We determine the biaxial strain in the (0001) plane at which the volume per atom of BaSb2O6 (P-31m) reaches 16.472 Å³ to within 0.020 Å³, using CHGNet 0.3.0 calculations in the chgnet package. The settings considered here are limited to -1.2, 0, +1.2 and +2.4 %.

The first calculation, at 0 %, gives 16.238 Å³.

The result to date is too low. It is established that stretching a crystal usually gives it more volume, so the search continues with +1.2 %, for which a value of 16.353 Å³ is obtained.

A linear estimate based on the last two runs places the target near +2.4 %. The closest setting available is +2.4 %, which yields 16.486 Å³.

The result agrees with 16.472 Å³ to within the tolerance, so the search ends here, after three runs in total.